Which of 15 crystals of three elements has a transverse speed of sound of 1.45 km/s, within 0.20 km/s? The candidates are calculated one by one with PET-MAD-S 1.6+D3(BJ) in UPET 0.3.1.

Earlier calculations provide the mean nearest-neighbour distance for each candidate, as given in the following table.

```
candidate     structure  mean nearest-neighbour distance (Å)
Ba3CaH8           Pm-3m                               2.5249
YSc2N3            P-3m1                               2.2881
AlGa4As5            R3m                               2.4419
CuAg3Br4          P-43m                               2.5254
TaRuAs     half-Heusler                               2.5583
PdPtTe4          P2_1/c                               2.7427
GaAlN2             P3m1                               1.9040
Rb8Se3S           Pm-3m                               3.3868
YSc5N6             P2/m                               2.2359
AlIn6As7            R3m                               2.5847
AlGa2P3            P3m1                               2.3512
ScInN2             C2/m                               2.2414
Sb2Te2Se           C2/m                               2.8890
NbAg3S4           P-43m                               2.4069
In2SbP              R3m                               2.6307
```

The choice is guided by earlier results for crystals of three elements, in which those with a larger mean nearest-neighbour distance mostly have a lower transverse speed of sound. The first candidate is YSc2N3, whose transverse speed of sound comes out as 5.47 km/s. Since the value is too high, a candidate with a larger mean nearest-neighbour distance follows, namely Sb2Te2Se with 2.8890 Å. The calculation gives 1.69 km/s. This is too high, so a crystal with a larger mean nearest-neighbour distance is taken next: Rb8Se3S, whose mean nearest-neighbour distance is 3.3868 Å. It gives 1.44 km/s. Having reached the target after three runs, the search ends with this crystal.